## Crystals that contain aluminium: finding a crystal by its formation energy

Task: pick out, from 8 crystals that contain aluminium, one with a formation energy of -0.5931 eV/atom (within 0.0300 eV/atom). The formation energy comes from r2SCAN runs in VASP, one crystal per run.

The table shows the mean nearest-neighbour distance for every candidate, taken from earlier calculations.

| candidate | structure | mean nearest-neighbour distance (Å) |
|---|---|---|
| Al4RuOs | Pmc2_1 | 2.5703 |
| Al6AuSn | P4/mmm | 2.8323 |
| Al4Sb3As | Pm-3m | 2.8143 |
| Ca3Al | Fm-3m | 3.4378 |
| Ba3Al3Si2Ge | R32 | 2.8542 |
| Al4NiCuRhRu | Pmm2 | 2.5299 |
| Al2BP3 | Imm2 | 2.1220 |
| AlGa6InN8 | P1 | 1.9382 |

Among crystals that contain aluminium, a larger mean nearest-neighbour distance mostly goes with a higher formation energy. We use this to choose the next candidate.

The first candidate is Al4NiCuRhRu. Its formation energy comes out at -0.7283 eV/atom.

This is below the target. Next comes Al6AuSn, whose mean nearest-neighbour distance is larger: 2.8323 Å. It gives 0.0718 eV/atom.

Drawing a straight line through the last two results suggests a mean nearest-neighbour distance of about 2.5810 Å. Next is Al4RuOs, which comes nearest with 2.5703 Å. It returns -0.6051 eV/atom.

That is the crystal we wanted. It took three runs.